Determination of the strain along [001] under uniaxial stress at which BN (zinc blende) attains a prescribed volume per atom

For BN (zinc blende), the strain along [001] under uniaxial stress is sought at which a volume per atom of 5.916 Å³ is obtained, with a tolerance of 0.009 Å³. All runs were carried out with PET-OMAD-S in UPET. The set of settings for which runs are possible is limited to 0, +1.2, +2.4 and +3.6 %.

The first calculation, at 0 %, gives 5.855 Å³. Because stretching a crystal usually gives it more volume, and the current value is too low, the search was moved to +2.4 %. There, 5.940 Å³ was obtained. The last two runs define a straight line that meets the target near +1.7 %. The closest setting that can be used is +1.2 %, which gives 5.897 Å³. No setting was found within the tolerance. The target, 5.916 Å³, falls between the values for the neighbouring settings +1.2 % and +2.4 %, of which +1.2 % comes closest with 5.897 Å³. A straight line between them gives the target at approximately +1.7 %.